Determination of the pressure that gives TiSnPb2O6 (P4/mmm) a prescribed volume per atom

This entry determines the pressure at which TiSnPb2O6 (P4/mmm) attains a volume per atom of 13.016 Å³, within a tolerance of 0.040 Å³. The calculations use MACE-MPA-0+D3(BJ) and were run in MACE. It should be understood that results can be obtained solely at 0, 4, 8 and 12 GPa.

The search begins at 12 GPa, where the value obtained is 12.227 Å³. The next run uses 8 GPa and gives 12.456 Å³. This setting was chosen because the value so far was too low, and pressure lowers the volume per atom. According to a straight line through the last two points, the target lies at about -1.8 GPa. Of the available settings, 0 GPa is nearest. It yields 12.995 Å³. This value lies within the tolerance, so no further runs are needed.